### Screening crystals of space group I4_1/a that contain oxygen for a given band gap

The question is which of 8 crystals of space group I4_1/a that contain oxygen has a band gap within 0.10 eV of 3.54 eV. Calculations with WC in SIESTA 5.4.2 are made for one candidate after another. Structural relaxation preceded these calculations and was done with PBE.

For all candidates, the mean atomic mass is known in advance. It is listed in the following table.

<table>
<tr><th>candidate</th><th>mean atomic mass (u)</th></tr>
<tr><td>ZrGeO4</td><td>38.0</td></tr>
<tr><td>BiVO4</td><td>54.0</td></tr>
<tr><td>BiSbO4</td><td>65.8</td></tr>
<tr><td>HfGeO4</td><td>52.5</td></tr>
<tr><td>TaBiO4</td><td>75.7</td></tr>
<tr><td>GeSnO4</td><td>42.6</td></tr>
<tr><td>HfNbO4</td><td>55.9</td></tr>
<tr><td>ZrSiO4</td><td>30.6</td></tr>
</table>

Within crystals of space group I4_1/a that contain oxygen, earlier results show a trend. Those whose mean atomic mass is higher mostly have a band gap that is smaller. This trend guides which candidate is taken next.

Beginning with GeSnO4, the calculated band gap is 0.74 eV. Since the result is too low, ZrSiO4 is chosen next for its lower mean atomic mass of 30.6 u. It yields 4.04 eV. The result is above the target. The next candidate, ZrGeO4, has a higher mean atomic mass of 38.0 u and gives 3.59 eV. This crystal is therefore the one that was sought.